The strain along [11-20] under uniaxial stress is sought at which the mean nearest-neighbour distance of ScZnGaO4 (R3m) comes to 1.9863 Å (tolerance 0.0009 Å). Method: PET-OMat-S in UPET. The calculations can be run at -4.5, -3, -1.5 and 0 % and at no other setting.

First, at 0 %, the result is 1.9916 Å. The current value is too high. As stretching a crystal usually moves its atoms apart, -1.5 % is the setting to try next. It gives 1.9883 Å. A straight line through the last two runs reaches the target near -2.4 %. The nearest available setting, -3 %, gives 1.9840 Å. The search ends without a match. The results for -3 % and -1.5 % enclose 1.9863 Å, yet both miss the tolerance, -1.5 % being closer with 1.9883 Å. A straight line gives about -2.2 %.

The table lists every run above in order of execution.

| strain (%) | mean nearest-neighbour distance (Å) |
|---|---|
| 0 | 1.9916 |
| -1.5 | 1.9883 |
| -3 | 1.9840 |